# Search of crystals that contain molybdenum for a set value of density of states near the Fermi level

The aim is to find which of 11 crystals that contain molybdenum has a density of states near the Fermi level of 0.627 states/eV per atom, to within 0.010 states/eV per atom. The density of states near the Fermi level is calculated with AM05 in Elk, one candidate at a time. The geometries were taken from an earlier relaxation with r2SCAN. The search is guided by the mean atomic mass, known for all candidates and given below.

| candidate | mean atomic mass (u) |
|---|---|
| NbMoSi2Ge2 (F222) | 65 |
| NbMo (P2/m) | 94 |
| MoSi2 (I4/mmm) | 51 |
| VMoSi2Ge2 (F222) | 58 |
| NbMo (Cmmm) | 94 |
| MoPbS4 (Cmmm) | 72 |
| TiMoSi2Ge2 (F222) | 58 |
| TiMoN2 (P6_3/mmc) | 43 |
| NbPtMo2 (P4/mmm) | 120 |
| ZrMoS4 (Cmmm) | 53 |
| TiMo2 (cubic Laves) | 80 |

Among crystals that contain molybdenum, a higher mean atomic mass has mostly gone with a higher density of states near the Fermi level in earlier results, and the choice of candidates is guided by this. The search starts with TiMoSi2Ge2, which gives 0.445 states/eV per atom. That falls short, so the next candidate is MoPbS4, with a higher mean atomic mass of 72 u. The calculation gives 0.523 states/eV per atom. Too low, so the search moves to a higher mean atomic mass. TiMo2, at 80 u, yields 0.580 states/eV per atom. This is too low, so the next candidate has a higher mean atomic mass: NbMo (P2/m), with 94 u. It gives 0.632 states/eV per atom. Being within the tolerance, this crystal satisfies the search, and no further candidates are examined.